Target: a bulk modulus of 22.75 GPa, within 3.00 GPa, among 10 crystals that contain antimony. Each candidate is calculated separately with PBEsol in Quantum ESPRESSO. We already have the mean nearest-neighbour distance for all candidates from earlier calculations:

| candidate | structure | mean nearest-neighbour distance (Å) |
|---|---|---|
| MgNi2Sb | Heusler | 2.64 |
| Li9BiSb2 | Immm | 2.82 |
| Sc2SbAs | P4/mmm | 2.81 |
| ZnAlSbS | R3m | 2.41 |
| SnSb | rock salt | 3.04 |
| GaHgSbSe | R3m | 2.55 |
| Na3Sb | Fm-3m | 3.22 |
| K2Mg2SbP | Imma | 2.95 |
| PbSb2O6 | P-31m | 2.07 |
| AlInSbP | P-4m2 | 2.54 |

Past results on crystals that contain antimony point one way. A larger mean nearest-neighbour distance usually comes with a lower bulk modulus, and that helps decide what to try. First candidate: Li9BiSb2. Its bulk modulus comes out at 32.49 GPa. The result is above the target, so the next candidate should have a larger mean nearest-neighbour distance. K2Mg2SbP has 2.95 Å and comes out at 26.30 GPa. A straight line through the last two results puts the target at a mean nearest-neighbour distance of about 3.02 Å. Among the remaining candidates, SnSb comes nearest, at 3.04 Å. It gives 59.69 GPa. Against the rule of thumb, SnSb moved away from the target. Mean nearest-neighbour distance is a guide, not the whole story. To lower the result, the search moves to a larger mean nearest-neighbour distance, choosing Na3Sb (3.22 Å). Its result is 22.94 GPa. That is the one. Finished after four runs.